Finding the pressure that gives SnSeS (P3m1) the wanted lattice parameter a

Task: find the pressure at which the lattice parameter a of SnSeS (P3m1) reaches 3.739 Å, within 0.001 Å. We answer this with PBE+D3(BJ) calculations in VASP 6.6.1. Pick the setting from this list: 0, 0.5, 1 and 1.5 GPa. Other values cannot be run.

Run 1 is at 0 GPa. We get 3.753 Å.

So far the result is too high. We use a known fact here: pressure usually shortens the lattice parameters. This points to 1 GPa, which gives 3.740 Å. That meets the target of 3.739 Å. No more runs are needed.